Finding a target density for Li2TaNbO6 (R-3) by varying the strain along [1-100] under uniaxial stress

Using PW91 in SIESTA, we calculate the density of Li2TaNbO6 (R-3) at several settings of the strain along [1-100] under uniaxial stress, looking for the one that gives 5.77 g/cm³ within 0.01 g/cm³. Runs are available at -2, -1, 0, +1 and +2 % and at no other settings.

Our starting point is 0 %, which gives 5.84 g/cm³.
Our current value is too high. Because stretching a crystal usually lowers its density, the next run uses +1 %, and the result is 5.80 g/cm³.
A linear estimate from the last two runs points to about +1.8 %. The nearest setting available is +2 %, and there the result is 5.77 g/cm³.
That is within the tolerance, and no further runs are needed.